# Finding the pressure that gives V2Ni (antifluorite) a chosen volume per atom

We look for the pressure that brings the volume per atom of V2Ni (antifluorite) to 13.90 Å³, within 0.09 Å³, using PBE calculations in CP2K 2026.2. The accessible settings are limited to 0, 3, 6 and 12 GPa.

First run: 0 GPa, giving 14.58 Å³. So far the value is too high, and pressure lowers the volume per atom. Hence the next run uses 6 GPa. Result: 14.07 Å³. The change was in the right direction but too small, so the next run is further on, at 12 GPa. It gives 13.64 Å³. No setting meets the target. 6 GPa and 12 GPa are neighbours whose results bracket 13.90 Å³, but neither lies within the tolerance. The closer is 6 GPa, with 14.07 Å³. A straight line between the two reaches 13.90 Å³ at about 8.4 GPa.

The table lists every run, in order of execution.

```
pressure (GPa)	volume per atom (Å³)
0	14.58
6	14.07
12	13.64
```